Finding the right strain along [11-20] under uniaxial stress for the minimum direct gap of MoS2 (R3m)

This search looks for the strain along [11-20] under uniaxial stress that gives MoS2 (R3m) a minimum direct gap of 1.65 eV, within 0.01 eV. Each run is a calculation with WC in FLEUR. A separate method, PBE+D3(BJ), was used to relax the structures first. Runs were possible at a fixed set of values, namely 0, +1.2, +2.4 and +3.6 %.

The search begins at +1.2 %, which gives 1.72 eV. Too high, then. One point alone does not reveal the direction, so the next run is at +2.4 %. It returns 1.65 eV. The value falls within the tolerance. With two runs, the search is complete.